At which pressure does the density of CdS (wurtzite) reach 4.89 g/cm³, within 0.01 g/cm³? We answer this with PBEsol calculations in VASP. The available runs cover 0, 1, 2, 3 and 4 GPa and no other settings.

The search begins at 3 GPa, with a result of 5.04 g/cm³.

Because pressure raises the density, a result that is too high points to 1 GPa as the next setting. That run gives 4.90 g/cm³. With the result inside the tolerance around the target of 4.89 g/cm³, the search finishes after two runs.